# Minimum direct gap of SiGeSn2O8 (P2/m) as a function of biaxial strain in the (001) plane

This section determines, by PBE calculations in VASP 6.6.1, the biaxial strain in the (001) plane that brings the minimum direct gap of SiGeSn2O8 (P2/m) to 1.16 eV within 0.01 eV. The set of permitted settings is restricted to 0, +0.75, +1.5 and +2.25 %.

A first calculation at +2.25 % returns 0.92 eV.

With +0.75 %, the next run gives 1.08 eV. This setting was chosen because the first run, made at the outermost available setting, gave a value below the target, which leaves settings on one side only.

Assuming a straight line through the last two results, the target lies near 0.00 %. The run is made at the closest available setting, 0 %, and gives 1.16 eV.

With this result the target of 1.16 eV is reached within the tolerance, and the search stops.